**Matching a target formation energy within a set of crystals that contain aluminium**

Among 16 crystals that contain aluminium, the goal is a formation energy of -0.62 eV/atom, within 0.07 eV/atom. Candidates are calculated individually with AM05 using SIESTA. Here is the volume per atom for each candidate, taken from earlier calculations:

```
candidate  structure  volume per atom (Å³)
CaAl2Ga2       P-3m1                  22.0
ScAlN2        P4/mmm                  10.0
TaAlCo2       P4/mmm                  12.5
Al3Sb2As       I-4m2                  27.4
AlGaIn2O6         R3                  11.1
Ti2AlCu         P4mm                  14.9
LuSc2AlN4      I-4m2                  11.1
ZnAl2O4       spinel                   9.6
AlN        rock salt                   8.3
AlIn3Pd2        Cmmm                  20.6
Al2AsP            Cm                  22.0
Al2PN           P3m1                  15.1
AlGaCu2O4      P-3m1                  10.5
AlIn2SbN2       Imm2                  19.1
Al5AsP4           Cm                  21.2
AlCuS2           R3m                  18.5
```

For crystals that contain aluminium, earlier results show that those with a larger volume per atom mostly have a higher formation energy. That helps decide which candidate to try next. The first candidate is ScAlN2, with a formation energy of -1.64 eV/atom. This is too low. Going to a larger volume per atom leads to AlIn2SbN2, at 19.1 Å³, which gives -0.06 eV/atom. A straight line through the last two results puts the target at a volume per atom of about 15.9 Å³. Of the remaining candidates, Al2PN is closest, at 15.1 Å³, and it gives -0.67 eV/atom. That is within tolerance, so this crystal is the answer to the search.